The target is an electron affinity of 2.59 eV for SiGe (wurtzite), to within 0.02 eV. The setting varied is thickness of a hydrogen-capped film with (11-20) faces, and each run uses HSE06@PBE in GPAW. All structures were first relaxed with r2SCAN. Runs exist for 5.9, 7.9, 9.9 and 11.9 Å only.

The first run, at 11.9 Å, gives 3.02 eV.
Too high a value at the very first setting, which lies at one end of the range, leaves settings on one side only. Of these, 7.9 Å is tried next and gives 2.78 eV.
A further step in the same direction, to 5.9 Å, returns 2.60 eV.
The search is complete after three runs, since the result lies within the tolerance.